Choosing the biaxial strain in the (0001) plane at which WMoN2 (P3m1) attains a required volume per atom

We want the biaxial strain in the (0001) plane at which WMoN2 (P3m1) has a volume per atom of 10.33 Å³, within 0.02 Å³. To find it, runs are made with PBEsol in VASP 6.6.1. Calculations can be run only at the following settings: 0, +1, +2 and +3 %.

We begin at 0 %, which gives 9.93 Å³.
The value so far is too low. Since stretching a crystal usually gives it more volume, the next setting to try is +1 %, which gives 10.07 Å³.
From the last two runs, a linear estimate places the target near +2.9 %. The run at +3 %, the nearest available, yields 10.34 Å³.
Since this is close enough to 10.33 Å³, the search ends at this point.